Goal: find the biaxial strain in the (001) plane at which Cd2Hg2Te2SeS (Pmm2) has a mean nearest-neighbour distance of 2.672 Å (±0.001 Å). All runs used PET-OMat-S+D3(BJ) in UPET 0.3.1. Runs are only available at -1, -0.5, 0, +0.5 and +1 %.

The first run, at -1 %, gives 2.663 Å. Since stretching a crystal usually moves its atoms apart and the value so far is too low, -0.5 % is the next setting to try. It gives 2.665 Å. The last two runs, joined by a straight line, put the target near +1.25 %. The closest available, +1 %, gives 2.672 Å. This is within the tolerance, and the search is done.